I looked for a crystal among 10 films that contain cadmium whose electron affinity is 3.78 eV, allowing 0.05 eV either way, using PBE+D3(BJ) in CP2K 2026.2 on one candidate at a time. Before these calculations I relaxed the structures with PBEsol. The band gap of each candidate is known from earlier calculations:

\begin{tabular}{lrrr}
\hline
candidate & crystal structure & film & band gap (eV) \\
\hline
ZnCdHgTe3(11-20) & P3m1 & 9.0 Å & 1.415 \\
Zn3CdO4(11-20) & P3m1 & 8.2 Å & 1.019 \\
CdPbS2(10-10) & R-3m & 4.6 Å & 1.409 \\
MgCd3O4(010) & Amm2 & 13.0 Å & 0.599 \\
Cd2P3I(001) & C2/c & 7.4 Å & 0.240 \\
Cd2AsCl(11-20) & R3m & 4.4 Å & 1.970 \\
CaCd2Sb2(10-11) & P-3m1 & 14.2 Å & 0.432 \\
Mg2ZnCdO4(11-20) & R-3m & 7.7 Å & 0.464 \\
ZnCd3HgTe5(010) & Cm & 9.1 Å & 1.343 \\
MgZn2CdO4(010) & Cm & 8.3 Å & 1.382 \\
\hline
\end{tabular}

I rely on a trend seen in earlier results for films that contain cadmium: those with a larger band gap mostly have a smaller electron affinity.

Starting with MgZn2CdO4(010), I obtain an electron affinity of 4.33 eV. The result is too high. Next is Cd2AsCl(11-20), whose band gap is larger at 1.970 eV, and it gives 3.50 eV. That is too low, so I take a crystal with a smaller band gap: ZnCdHgTe3(11-20), with 1.415 eV. It gives 3.64 eV. The value falls short, so the next candidate is CdPbS2(10-10), with the smaller band gap of 1.409 eV. I get 3.75 eV. This crystal meets the target within the tolerance, and I stopped after four runs.